## Identification of a crystal of prescribed band gap among crystals that contain cadmium

A band gap of 1.764 eV, to within 0.100 eV, is sought among 9 crystals that contain cadmium. One candidate at a time is calculated with r2SCAN in VASP 6.6.1.

Known values of the mean atomic mass are given for all candidates in the following table.

| candidate | structure | mean atomic mass (u) |
|---|---|---|
| Cd4Hg2Se3S3 | P-3m1 | 98.66 |
| CdSnSe2 | P4/mmm | 97.27 |
| CdTiO3 | R3c | 41.65 |
| CdO | P4_2/mnm | 64.20 |
| CdHgSn2Se2 | Pccm | 118.06 |
| Sc4ZnCdO8 | F-43m | 34.69 |
| Ba2CdGeO5 | Pmm2 | 59.97 |
| ZnCd2S3 | I-4m2 | 64.40 |
| Cd2P3I | C2/c | 74.11 |

Earlier results for crystals that contain cadmium show that a higher mean atomic mass mostly goes with a smaller band gap. This is used to guide the choice of candidates.

For Cd4Hg2Se3S3, the first candidate, a band gap of 0.000 eV is calculated. Since the result is too low, a lower mean atomic mass is required. The candidate ZnCd2S3 (64.40 u) gives 1.763 eV. The crystal looked for is thus identified, its result matching the target of 1.764 eV.